The question is which of 8 crystals of two elements reaches a cohesive energy of 5.49 eV/atom within 0.08 eV/atom. Each candidate gets its own r2SCAN+D4 calculation in the unnamed code. For each candidate the table gives the known mean atomic mass.

```
candidate,structure,mean atomic mass (u)
CsCl,CsCl type,84
Li2O,antifluorite,10
Na2Te,antifluorite,58
TeO2,P2_12_12_1,53
SrF2,fluorite,42
CoAl,CsCl type,43
SiF4,I-43m,21
BeF2,P3_121,16
```

I rely on a trend seen in earlier results for crystals of two elements: those with a higher mean atomic mass mostly have a lower cohesive energy.

For CsCl, the first candidate, I get 3.29 eV/atom.

To bring the value up I go to a lower mean atomic mass: SrF2 at 42 u gives 5.47 eV/atom.

So this is the one, found after two runs.